### The density of PbSe (rock salt) as a function of biaxial strain in the (110) plane: locating a target value

The question is at which biaxial strain in the (110) plane the density of PbSe (rock salt) reaches 8.273 g/cm³, within 0.010 g/cm³. We answer it with PBEsol calculations in VASP. In this protocol, the allowed settings are fixed to -0.8, 0, +0.8 and +1.6 %. Intermediate settings cannot be run.

The starting point is 0 %, with a result of 8.359 g/cm³.

Known from physics: stretching a crystal usually lowers its density. With the current value too high, the search moves to +0.8 % and obtains 8.276 g/cm³. With this, the target of 8.273 g/cm³ is met within the tolerance, and the search stops.